**Matching of a target surface energy within a set of films with (11-20) faces**

Among 11 films with (11-20) faces, the one with a surface energy of 0.160 J/m², within 0.020 J/m², is sought. The surface energy is calculated for one candidate at a time with PBE in GPAW 26.7.0. For each candidate, the mean nearest-neighbour distance has been obtained in earlier calculations. These values are collected in the table below.

| candidate | crystal structure | film | mean nearest-neighbour distance (Å) |
|---|---|---|---|
| In2Te3(11-20) | R-3m | 8.6 Å | 2.8349 |
| Si2GeC(11-20) | R3m | 5.1 Å | 2.0080 |
| MnTe(11-20) | NiAs type | 6.3 Å | 2.7037 |
| Ga2InAs3(11-20) | P3m1 | 6.3 Å | 2.5156 |
| CsRbI2(11-20) | R-3m | 8.1 Å | 3.7296 |
| As(11-20) | R-3m | 9.5 Å | 2.4318 |
| Al2InAs3(11-20) | P3m1 | 4.2 Å | 2.4596 |
| Li4Mg2GaAu(11-20) | R3m | 11.5 Å | 2.7506 |
| Na3BrCl2(11-20) | P-6m2 | 8.0 Å | 2.7279 |
| TaSiC2(11-20) | R3m | 4.8 Å | 1.8997 |
| In2SbAs(11-20) | P3m1 | 6.8 Å | 2.7088 |

Among films with (11-20) faces, earlier results indicate that the surface energy is mostly lower where the mean nearest-neighbour distance is larger. This trend was used in selecting candidates. For Li4Mg2GaAu(11-20), the first candidate, the surface energy is calculated to be 0.752 J/m². Since the value is too high, the search moves to a larger mean nearest-neighbour distance. For CsRbI2(11-20), with 3.7296 Å, 0.150 J/m² is obtained. This crystal is thus the one sought, and no further candidates were calculated. In total, two runs were made.